Goal: find the strain along [0001] under uniaxial stress at which the volume per atom of TaSi2C3 (P3m1) reaches 11.503 Å³, within 0.010 Å³. Calculations with PET-OMAD-S in UPET. We can compute at -1.5, 0, +1.5 and +3 %, and at no setting in between.

First run at 0 % gives 11.594 Å³.
As stretching a crystal usually gives it more volume, a value that is too high calls for a step toward −1.5 %. That run gives 11.506 Å³.
Close enough to the target of 11.503 Å³. Search finished.